Calculations with PET-OMAD-S in UPET were used to establish the share of Sn replaced by Si at which Ti4PdPt3Sn4 (P-43m) attained a lattice parameter a of 6.005 Å, with a tolerance of 0.020 Å. The grid of settings comprised 0, 25, 50, 75 and 100 % only.

At 0 %, the initial calculation yielded 6.147 Å. Since the result from the extreme setting used first was too high, all remaining candidates lay on one side of it. The run with 50 % followed and yielded 5.992 Å. The run at 50 % gave 5.992 Å, which met the target of 6.005 Å. The setting at which exactly 6.005 Å would be reached, interpolated between the runs, was about 45.8 %.